# GaIn3SbAs3 (Pmm2): the biaxial strain in the (001) plane that gives a chosen volume per atom

The volume per atom of GaIn3SbAs3 (Pmm2) is to be brought to 28.254 Å³, within 0.040 Å³, by choosing the biaxial strain in the (001) plane. The calculations use SIESTA 5.4.2 with LDA. Calculations can be done at -1, 0, +1 and +2 % and at no other setting.

The search begins at 0 %, with a result of 27.977 Å³. It is known that stretching a crystal usually gives it more volume. With the current value too low, the search continues at +2 %, which yields 28.447 Å³.

The last two runs, joined by a straight line, point to about +1.2 %. At +1 %, the nearest setting available, the result is 28.232 Å³. With this value the target of 28.254 Å³ is met, and no further run is needed.

Every run described above is included in the table below, which keeps the order in which the runs were made.

\begin{tabular}{lr}
\hline
strain (\%) & volume per atom (Å³) \\
\hline
0 & 27.977 \\
2 & 28.447 \\
1 & 28.232 \\
\hline
\end{tabular}